Which shear strain between [001] and [110] gives CaF2 (fluorite) a minimum optical phonon frequency of 233 cm⁻¹, to within 1 cm⁻¹? Calculations with PBEsol in the unnamed code are used to find out. Consider only 0, +1.12, +2.25 and +3.38 %, since runs at any other setting are not possible here.

The first run, at 0 %, gives 249 cm⁻¹. The first value is too high, and it was obtained at an end of the range. Only one direction is left. Setting +2.25 % gives 238 cm⁻¹.

The line through the two most recent results meets the target at roughly +3.3 %. Rounded to an available setting, this is +3.38 %, giving 233 cm⁻¹. This lies within the tolerance, and the search ends.